# Target mean nearest-neighbour distance for Mo (bcc) through adjustment of the pressure

The target is a mean nearest-neighbour distance of 2.718 Å for Mo (bcc), with a tolerance of 0.001 Å. We vary the pressure and calculate each setting with PBE in CP2K. The choice is limited to 0, 2, 4, 6 and 8 GPa. Runs at other settings are not possible.

At 0 GPa, the first calculation gives 2.744 Å. The result so far is too high, and pressure usually brings the atoms closer together. On that basis the search continues with 4 GPa, which returns 2.731 Å. From the last two runs, a linear estimate gives about 8.0 GPa. At 8 GPa, the nearest available setting, the result is 2.718 Å. With this result inside the tolerance, the search is complete. It took three runs in total.